At what biaxial strain in the (110) plane does AlGa2As3 (P-4m2) arrive at a minimum direct gap of 0.357 eV, give or take 0.030 eV? The search below answers this with PBEsol calculations in VASP. Runs are available at 0, +1.5, +3 and +4.5 % and at no other settings.

The first run, at 0 %, gives 0.754 eV.

The search began at the edge of the range, where the result turned out too high. That narrowed the options to settings on one side only, and the following run, with +3 %, gives 0.354 eV.

The result of 0.354 eV at +3 % lies within the tolerance, so the search stops here.

Judging by interpolation between the runs, exactly 0.357 eV lies at around +2.98 %.